We sought the share of Si replaced by Ge at which the Poisson's ratio of Si (diamond) reaches 0.2049, within 0.0010, using PET-OMat-S calculations in UPET. Only the settings 0, 12.5, 50, 75 and 100 % are accessible in the present set of runs.

Starting from 100 %, we obtain 0.1980. 75 % was tried next, because the first run, made at the end of the range of settings, gave a value that was too low and left candidates on one side only. It gave 0.1985. Moving further in the same direction, to 50 %, yields 0.2055. Since this result is within the tolerance, no further runs were needed. In total, the search took three runs. Exactly 0.2049 would follow at approximately 52.1 %, as interpolated between the runs.